We are looking for a crystal among 12 crystals of three elements whose density is 12.464 g/cm³, to within 0.200 g/cm³. Each candidate is calculated with PET-OMAD-S in UPET, one after the other.

To guide the choice, the table gives the mean atomic mass of every candidate, which we already have.

```
candidate          mean atomic mass (u)
K4ZnAs2 (R-3m)                    53.09
Li8Te3S (Pm-3m)                   39.20
ZnHgS2 (P2)                       82.52
GaInO2 (R-3m)                     54.14
Nb2SiC (Pmc2_1)                   56.48
Ca5Ga2As6 (Pbam)                  60.72
Ga4AsN3 (Cm)                      49.48
Si2SnO6 (C2/c)                    30.10
TiAlPt2 (P4mm)                   116.25
LaAl2N3 (P-3m1)                   39.15
Al2SiO5 (P-1)                     20.26
LiBe2Ge2 (P4/nmm)                 34.04
```

A useful guide comes from earlier results for crystals of three elements: where the mean atomic mass is higher, the density is mostly higher as well.

For the first candidate, Al2SiO5, the result is 3.636 g/cm³. This falls short of the target. A candidate with a higher mean atomic mass is needed, and ZnHgS2, with a mean atomic mass of 82.52 u, gives 6.955 g/cm³. Since the value is too low, we picked TiAlPt2, which has a higher mean atomic mass of 116.25 u. The result is 12.478 g/cm³. The result lies close enough to 12.464 g/cm³, which makes this crystal the one we wanted. The search ended after three runs.